The aim of this experiment is to find the strain along [11-20] under uniaxial stress at which Si5Ge (P3m1) has a density of 2.964 g/cm³, with a tolerance of 0.004 g/cm³. The runs use LDA in CP2K 2026.2. Within this protocol, a run can be made at each of -2.4, -1.2, 0, +1.2 and +2.4 %, and at no setting outside this list.

We begin at +1.2 %, which yields 2.942 g/cm³.

Because stretching a crystal usually lowers its density, a result that is too low tells us which side to search next. The protocol takes -1.2 % and obtains 2.987 g/cm³.

From the last two results a linear estimate of 0.0 % follows. The nearest available setting to this is 0 %, which gives 2.964 g/cm³.

This value satisfies the tolerance, so the protocol stops at this point.